At what shear strain ε_xy does the energy above the undeformed crystal of ZnSe (zinc blende) come to 0.5 meV/atom? A result within 0.1 meV/atom is accepted, and each run is made with PBE in the unnamed plane-wave code. Only a limited set of settings is available for the calculations, namely +0.29, +0.57, +0.86, +1.14, +1.43, +1.71 and +2 %.

The first run, at +1.43 %, gives 2.2 meV/atom. The next setting is fixed by the observation that the energy rises as the crystal is deformed further. As the present value is too high, the run is made at +1.14 %. It gives 1.4 meV/atom. A further step in the same direction is needed. At +0.86 %, the calculation gives 0.8 meV/atom.

The change was in the right direction but too small. A run at +0.29 %, further along, yields 0.1 meV/atom. The target is seen to lie between the results at +0.29 % and +0.86 %, so +0.57 %, which lies between them, is tried next. It gives 0.4 meV/atom. Since this lies within the tolerance, no further run is needed.